We want the share of Ge replaced by C at which the lattice parameter c of Si4Ge5Sn (Cm) comes to 8.264 Å, give or take 0.100 Å. Calculations with optB88-vdW in CP2K 2026.2 should tell us. Keep in mind that the calculations can only be done at 0, 20, 60, 80 and 100 %.

Our first run is at 60 %. It comes out at 8.763 Å. Since the result is too high and a single run gives no direction, we add a run at 100 %, which gives 7.831 Å. A straight line through the last two runs reaches the target at about 81 %. The nearest available setting is 80 %, which gives 8.241 Å. The search ends here after three runs: 80 % gives 8.241 Å, within tolerance of the target of 8.264 Å.